# Screening crystals that contain silver for a target minimum optical phonon frequency

The target was a minimum optical phonon frequency of 76.45 cm⁻¹, within 3.00 cm⁻¹, and the candidates were 9 crystals that contain silver. I calculated them one at a time with AM05 in VASP 6.6.1.

The table below gives the known mean atomic mass of each candidate.

| candidate | mean atomic mass (u) |
|---|---|
| AgGaS2 (I-42d) | 60.43 |
| Ag2O (Pn-3m) | 77.25 |
| AgAu (P4/mmm) | 152.42 |
| LiAgF2 (P3m1) | 38.20 |
| LiAgF2 (P6_3/mmc) | 38.20 |
| CuAgCl2 (R3m) | 60.58 |
| KAg2Sb (Heusler) | 94.15 |
| MgAgSb (half-Heusler) | 84.64 |
| AlAgTe2 (P3m1) | 97.51 |

Earlier results for crystals that contain silver showed that those with a higher mean atomic mass mostly had a higher minimum optical phonon frequency, so I used that to guide the choice.

My first pick was AgGaS2, with a result of 36.20 cm⁻¹. Too low, so I moved to a higher mean atomic mass and tried AlAgTe2, whose mean atomic mass is 97.51 u. The result was 57.91 cm⁻¹. That was too low, so I took a crystal with a higher mean atomic mass next: AgAu, with a mean atomic mass of 152.42 u. It gave 102.24 cm⁻¹. No untried candidate had a mean atomic mass between 97.51 u and 152.42 u, which is where the results and the search rule placed the crystal we were after. I closed the search at that point. The closest value came from AlAgTe2, at 57.91 cm⁻¹.